This search finds the pressure for which the lattice parameter c of NiPt3Si3Ge (Pm) equals 5.8724 Å within 0.0070 Å. Calculations: PET-OMat-S, UPET 0.3.1. The available settings are 0, 4, 8, 12 and 16 GPa. No other settings can be run.

First run: 12 GPa, giving 5.8528 Å.

The value so far is too low. Since pressure usually shortens the lattice parameters, the next setting is 4 GPa. It gives 5.9312 Å.

The results at 4 GPa and 12 GPa bracket the target. The run at 8 GPa, in between, gives 5.8897 Å.

No setting meets the target. 8 GPa and 12 GPa are neighbours, and the target of 5.8724 Å lies between their results. Neither is within the tolerance. The closest is 8 GPa, with 5.8897 Å. A straight line between the two reaches 5.8724 Å at about 9.9 GPa.